The strain along [100] under uniaxial stress at which the uniaxial stress of GaInTeS (Pmn2_1) reaches 1.24 GPa, within 0.10 GPa, was determined from PET-OMAD-S calculations performed with UPET. The search is limited to the values -3, -1.5, +1.5 and +3 %, at which calculations can be performed.

The search was started at -3 %, where -1.64 GPa was found.

The value obtained so far was too low. Since more stretching needs more tensile stress, the search moved to -1.5 %, which gave -0.74 GPa.

From a straight line through the two most recent points, the target is expected at about +1.8 %. The run at +1.5 %, the nearest available setting, yielded 0.69 GPa.

A linear estimate from the previous two runs suggests +2.7 %. Accordingly, +3 % was chosen as the nearest available setting, yielding 1.30 GPa.

This is within the tolerance, and the search was therefore ended.